# Search over share of P replaced by N for the transverse speed of sound of GaP (zinc blende)

Goal: find the share of P replaced by N at which GaP (zinc blende) has a transverse speed of sound of 3.806 km/s, within 0.040 km/s. We use PET-OMAD-S calculations in UPET 0.3.1. Values are available at 0, 25, 50, 75 and 100 %. Other settings have no entries.

At 100 %, the first run gives 4.053 km/s.

At the end setting of the first run, the value was too high. So the search can only move one way. 75 % comes next, with a result of 3.781 km/s.

The result is within the tolerance, so no further run is needed.